# Search over biaxial strain in the (001) plane for a target bulk modulus of Mg2ZnO3 (I4/mmm)

Calculations with PBEsol in Quantum ESPRESSO were used to find at which biaxial strain in the (001) plane the bulk modulus of Mg2ZnO3 (I4/mmm) came to 159 GPa, within 1 GPa. Runs were possible only at 0, +0.75, +1.5 and +2.25 %.

The starting point was 0 %, where the value came out as 168 GPa. Because the first run had already used an extreme setting and its value was too high, the search could only move in one direction. The next run used +0.75 %, which gave 161 GPa.

The step had been in the right direction but too short. A run at +1.5 %, further along, gave 154 GPa. The search ended without a match. Settings +0.75 % and +1.5 % are neighbours, and their results bracketed 159 GPa, yet both fell outside the tolerance. +0.75 % came closest at 161 GPa, and linear interpolation placed the target near +0.96 %.